### Screening crystals of space group Pm-3m for a given Young's modulus

The question is which of 10 crystals of space group Pm-3m has a Young's modulus within 6 GPa of 45 GPa. Calculations with PBEsol in VASP are made for one candidate after another.

The candidates are listed below together with their mean nearest-neighbour distance. Each value is taken from earlier calculations.

```
candidate  mean nearest-neighbour distance (Å)
TiGa3N4                                   2.13
Ba3SrTe4                                  3.44
KLi3Br4                                   2.92
Sr3MgSe4                                  3.03
Ca3CdF8                                   2.35
K4Cl3F                                    3.05
K4I3F                                     3.40
Cr3GaP                                    2.29
Na3LiCl4                                  2.75
Sc3InO                                    2.38
```

Among crystals of space group Pm-3m, a larger mean nearest-neighbour distance mostly goes with a lower Young's modulus, as earlier results show. The search uses this to choose the next candidate.

The first candidate, KLi3Br4, gives 33 GPa. Being below the target, this calls for a candidate with a smaller mean nearest-neighbour distance. Sc3InO, at 2.38 Å, gives 173 GPa. A straight line through the last two results puts the target at a mean nearest-neighbour distance of about 2.87 Å. Of the crystals left, Na3LiCl4 comes nearest (2.75 Å) and gives 41 GPa. This crystal is therefore the one that was sought.